We want to find the biaxial strain in the (0001) plane at which MoS2 (R3m) has an in-plane stress of 1.5 GPa, within 0.3 GPa. The runs are done with PET-MAD-S 1.6+D3(BJ), using UPET. It is worth stating the constraint explicitly: the only settings available for runs are -1, -0.5, +0.5 and +1 %.

At -0.5 %, the starting point, the result is -1.6 GPa.

The value so far is too low. Since more stretching needs more tensile stress, the next setting should lie on the side this indicates, and so we take +0.5 %, which gives 1.5 GPa.

With this the target of 1.5 GPa is reached within the tolerance, and the search ends after two runs.